Aim: find among 13 crystals that contain tungsten one whose formation energy is -0.17 eV/atom, within 0.02 eV/atom. Candidates are run one by one with PBE in CP2K 2026.2.

The mean atomic mass is available for all the candidates, as follows.

| candidate | mean atomic mass (u) |
|---|---|
| VWC2 (P-6m2) | 65 |
| CoW4P (P4/mcc) | 138 |
| CoNi2WSi8 (P2/m) | 49 |
| ReW7 (P-4m2) | 184 |
| Ti2WMoSi8 (C222) | 50 |
| RuWMo2 (Heusler) | 119 |
| TiWTe8 (P422) | 125 |
| ZrWGe2 (Immm) | 105 |
| WMo2 (P-3m1) | 125 |
| TaW3CN3 (Cm) | 98 |
| NbW2SiGe5 (Cm) | 95 |
| WP (Pnma) | 107 |
| K2ZrWO6 (P4/mmm) | 45 |

Earlier results for crystals that contain tungsten show that those with a higher mean atomic mass mostly have a higher formation energy, which guides the choice here. First up is ReW7, which gives 0.10 eV/atom. Since that is too high, CoW4P is run next for its lower mean atomic mass (138 u). It gives -0.10 eV/atom. That is too high, so a crystal with a lower mean atomic mass is next: TiWTe8, whose mean atomic mass is 125 u. It gives -0.16 eV/atom. This crystal meets the target of -0.17 eV/atom, so no further candidates need checking.